Which of 12 crystals that contain magnesium has a shear modulus of 33 GPa, within 1 GPa? The shear modulus is calculated with PET-OMat-S in UPET 0.3.1, one candidate at a time. Earlier calculations give the following values of volume per atom for the candidates:

| candidate | structure | volume per atom (Å³) |
|---|---|---|
| MgCrN2 | P6_3/mmc | 8.6 |
| MgAu | CsCl type | 18.0 |
| MgCd4Se5 | R3m | 29.3 |
| Mg3Sn | Cmmm | 23.1 |
| Mg3CdTe4 | Cm | 35.0 |
| Mg3FeS8 | R-3 | 17.4 |
| Mg6AuPd | P4/mmm | 19.0 |
| MgSnTeC | R3m | 23.5 |
| MgIn2Sn | Cmmm | 25.9 |
| Mg2Cd4Se3S3 | P3m1 | 27.0 |
| MgZnCd2Te4 | P222_1 | 34.1 |
| MgCu2GeTe4 | I-4 | 29.2 |

For crystals that contain magnesium, earlier results link a larger volume per atom mostly to a lower shear modulus. The search uses this to choose candidates.

The search starts with MgCu2GeTe4, whose shear modulus comes out as 18 GPa. Too low, hence a smaller volume per atom. Mg2Cd4Se3S3, at 27.0 Å³, gives 16 GPa. The result for Mg2Cd4Se3S3 moved away from the target, against the rule of thumb, so volume per atom is not all that counts. The search goes on. To bring the value up, MgSnTeC with a smaller volume per atom (23.5 Å³) is calculated next: 25 GPa. A linear estimate from the last two results places the target near a volume per atom of 20.4 Å³. The closest remaining candidate is Mg6AuPd, at 19.0 Å³, giving 19 GPa. Mg6AuPd moved the result away from the target, so the volume per atom is not the only factor. The search continues. Since the value is too low, the search moves to a smaller volume per atom: Mg3FeS8 (17.4 Å³), giving 46 GPa. A straight line through the last two points calls for a volume per atom of about 18.2 Å³. MgAu, whose volume per atom is 18.0 Å³, comes nearest and gives 33 GPa. This crystal meets the target 33 GPa within the tolerance and ends the search after six runs.